The task is set for In2SeS (single layer). At which biaxial strain in its plane does its maximum zone-centre phonon frequency without LO shift come to 250.50 cm⁻¹, within 1.00 cm⁻¹? Calculations with PET-OMat-S in UPET are used to answer this. Available settings: -1.2, 0, +1.2 and +2.4 %. No other settings can be run.

The search is started at 0 %. The result is 257.97 cm⁻¹. This result is too high. To find the direction, a second run is needed. At +1.2 %, it gives 249.87 cm⁻¹. With this, the tolerance is met after two runs. No further runs are made.